Screening crystals that contain tungsten by maximum zone-centre phonon frequency without LO shift

Which of 14 crystals that contain tungsten has a maximum zone-centre phonon frequency without LO shift of 949 cm⁻¹, within 30 cm⁻¹? The maximum zone-centre phonon frequency without LO shift is calculated one candidate at a time with PET-MAD-S 1.6+D3(BJ) in UPET 0.3.1.

Earlier calculations give the bulk modulus for each candidate. These values are listed below.

| candidate | bulk modulus (GPa) |
|---|---|
| W4Se5O3 (Cm) | 51 |
| LiWBiO6 (Imma) | 99 |
| W2SnSe2S4 (Cm) | 48 |
| WSe2 (P6_3/mmc) | 41 |
| W2TeSe3 (C2/m) | 42 |
| W2Mo2Te5S3 (Pm) | 35 |
| WMo3Se2S6 (Pmm2) | 55 |
| WS2 (P6_3/mmc) | 71 |
| W4TeS7 (Cm) | 53 |
| Mg3WO6 (R-3) | 146 |
| WMoSe3S (Pm) | 48 |
| WMoSe3S (Pmn2_1) | 43 |
| LiWAsO6 (Imma) | 139 |
| WMoTeSe3 (Pmc2_1) | 44 |

Among crystals that contain tungsten, earlier results link a higher bulk modulus to a higher maximum zone-centre phonon frequency without LO shift in most cases. We use this to choose.

A first calculation on WMo3Se2S6 gives 431 cm⁻¹.

Too low. Next is LiWAsO6, whose bulk modulus is higher at 139 GPa. The result is 959 cm⁻¹.

This is the crystal sought. The search ends after two runs.